Calculations with rVV10 in the unnamed plane-wave code were used to find the biaxial strain in the (0001) plane that brings the density of Zr2Hf3Se7S3 (P3m1) to 6.100 g/cm³ within 0.010 g/cm³. The computed settings are restricted to -1.5, -0.75, 0, +0.75 and +1.5 %.

A first run was made at 0 %. It gives 6.067 g/cm³. The result is too low. The side of the next step is fixed by the fact that stretching a crystal usually lowers its density, and the run at -0.75 % gave 6.136 g/cm³. Between the adjacent settings -0.75 % and 0 % the result passes the target of 6.100 g/cm³, but at neither setting is it within the tolerance. The best available setting is 0 % (6.067 g/cm³). Interpolating linearly gives approximately -0.36 %.